One candidate at a time, PBEsol calculations in GPAW 26.7.0 give the density of 13 crystals of space group R-3m, until one reaches 6.61 g/cm³ within 0.30 g/cm³.

Each candidate's mean atomic mass is already available, as listed here.

```
candidate    mean atomic mass (u)
K2ZnC2O6                    23.96
AlCo                        42.96
MnIn2FeCu4                  74.33
RbPt2S3                     95.30
YCo3                        66.43
Sn2SeS                      87.11
PtTe                       161.34
Nb2WMo2                    112.31
MnB2                        25.52
Cs4HfTiCl12                 65.74
Pb2SeS                     131.36
Ge2SeS                      64.07
NaN3                        16.25
```

For crystals of space group R-3m, previous calculations show a trend: the mean atomic mass and the density mostly rise together. A higher mean atomic mass therefore suggests a higher density. The calculation for Nb2WMo2, the first candidate, gives 11.54 g/cm³. The result is above the target. We turn to AlCo, whose mean atomic mass is lower at 42.96 u, and obtain 5.93 g/cm³. Based on a straight line through the last two values, the target lies at a mean atomic mass of approximately 51.37 u. The closest candidate not yet calculated is Ge2SeS, at 64.07 u, and its result is 5.27 g/cm³. Against the rule of thumb, Ge2SeS lies further from the target. Other factors than the mean atomic mass play a part, and we go on. To raise the result, we choose Sn2SeS, whose mean atomic mass of 87.11 u is higher. The calculation gives 5.82 g/cm³. This is too low, so a crystal with a higher mean atomic mass is next: RbPt2S3, with 95.30 u. It gives 6.60 g/cm³. With a value this close to the target of 6.61 g/cm³, this crystal is the answer, found after five runs.